The aim is an in-plane stress of -2.1 GPa (tolerance 0.2 GPa) for Zn2Si (antifluorite), to be reached by varying the biaxial strain in the (001) plane. Calculations use OFR2 in VASP. Only the settings -2, -1, +1 and +2 % are admissible for the calculations.

A first calculation at +2 % returns 1.5 GPa. +1 % is chosen next because the value is too high and more stretching needs more tensile stress. This run gives 1.0 GPa. The step was too small, though correctly directed. The next run, at -1 %, gives -0.6 GPa. The last two results, joined by a straight line, meet the target at roughly -2.9 %. At -2 %, the nearest setting, the calculation yields -2.1 GPa. This value falls inside the tolerance, which concludes the search.